**Control of minimum direct gap in Sc2AlGaInN5 (Cm) by biaxial strain in the (001) plane**

The objective is a minimum direct gap of 2.005 eV for Sc2AlGaInN5 (Cm), to within 0.010 eV, by adjusting the biaxial strain in the (001) plane. Each run is a PBE calculation in the unnamed code. Calculations are available only at the following settings: -1.5, 0, +1.5 and +3 %.

The starting point is +1.5 %. The result there is 1.934 eV. The value is too low, and one run alone does not indicate the direction of change. A second run at 0 % gives 2.004 eV. This satisfies the tolerance, and the search is concluded.